## Tuning the density of LaAlO3 (cubic perovskite) through the strain along [111] under uniaxial stress

This search concerns LaAlO3 (cubic perovskite). We want its density to come to 6.896 g/cm³, within 0.009 g/cm³, by choosing the strain along [111] under uniaxial stress. Each setting is calculated with LDA in VASP. The calculations can be done only at -4.5, -3, -1.5 and 0 %.

The first run is at -4.5 %. It gives 6.955 g/cm³.

The result so far is too high. We know that stretching a crystal usually lowers its density. So the next run uses -1.5 %. It gives 6.834 g/cm³.

Draw a straight line through the last two results. It meets the target near -3.0 %. The closest setting we can use is -3 %, which gives 6.895 g/cm³.

The value lies within the tolerance. We stop after three runs.